To find the pressure for which the density of Rh2Ge (Pnma) is 11.73 g/cm³ (within 0.06 g/cm³), I ran a series of PBEsol calculations in the unnamed code. Only -1, 0, 3, 7, 15, 30, 50, 75 and 100 GPa can be used as settings.

Starting at 30 GPa, I obtain 12.44 g/cm³. The value so far is too high. Since pressure raises the density, I moved to 15 GPa, which gave 11.90 g/cm³. A straight line through the last two runs reaches the target at about 10.3 GPa. The nearest available setting is 7 GPa, which gives 11.58 g/cm³. No available setting meets the tolerance. The target of 11.73 g/cm³ lies between the results for 7 GPa and 15 GPa, which are neighbouring settings, but neither is close enough. The closer of the two is 7 GPa, with 11.58 g/cm³. A straight line between the two results reaches the target at about 10.8 GPa.

Below, each run mentioned in the text appears in the order in which I performed it.

```
pressure (GPa)  density (g/cm³)
30                        12.44
15                        11.90
7                         11.58
```